### Crystals of space group P4_12_12 with a chosen mean nearest-neighbour distance

The task is to find, among 8 crystals of space group P4_12_12, one with a mean nearest-neighbour distance of 1.62 Å, within 0.02 Å. Candidates are calculated one by one with PET-MAD-S 1.6 in UPET. The mean atomic mass is known for all of them. It is listed below.

```json
[
  {"candidate": "CO2", "mean atomic mass (u)": 14.67},
  {"candidate": "SnF2", "mean atomic mass (u)": 52.24},
  {"candidate": "KAlO2", "mean atomic mass (u)": 24.52},
  {"candidate": "LiAlO2", "mean atomic mass (u)": 16.48},
  {"candidate": "GeO2", "mean atomic mass (u)": 34.88},
  {"candidate": "GeF2", "mean atomic mass (u)": 36.88},
  {"candidate": "PbH2", "mean atomic mass (u)": 69.74},
  {"candidate": "SiO2", "mean atomic mass (u)": 20.03}
]
```

For crystals of space group P4_12_12, a higher mean atomic mass mostly goes with a larger mean nearest-neighbour distance. We use this to pick the next candidate. Start with GeO2. Result: 1.75 Å. Too high. Next comes a crystal with a lower mean atomic mass, KAlO2 (24.52 u). Result: 1.99 Å. KAlO2 breaks the rule of thumb. Its result lies further from the target. Other factors besides the mean atomic mass matter. The search continues. Since the result is too high, the next candidate has a lower mean atomic mass. This is CO2, with 14.67 u. Its result: 1.37 Å. A straight line through the last two results puts the target at a mean atomic mass of about 18.64 u. Of the candidates left, SiO2 comes nearest, at 20.03 u. It gives 1.61 Å. This is the crystal that was sought.